Search over biaxial strain in the (0001) plane for a prescribed mean nearest-neighbour distance of Zn2CdHgS4 (P3m1)

Target: mean nearest-neighbour distance of Zn2CdHgS4 (P3m1) equal to 2.4021 Å, tolerance 0.0010 Å. Variable: biaxial strain in the (0001) plane. Method: r2SCAN. Program: VASP. Runs are available only at the following settings: 0, +1, +2 and +3 %.

First run: setting 0 %, result 2.3981 Å. As stretching a crystal usually moves its atoms apart, a value that is too low indicates on which side to continue. The next run uses +1 % and yields 2.4053 Å. 0 % and +1 % are neighbouring settings, and the target of 2.4021 Å lies between their results. Neither result is within the tolerance. The closer one is obtained with +1 %: 2.4053 Å. Linear interpolation between the two results reaches the target at about +0.6 %.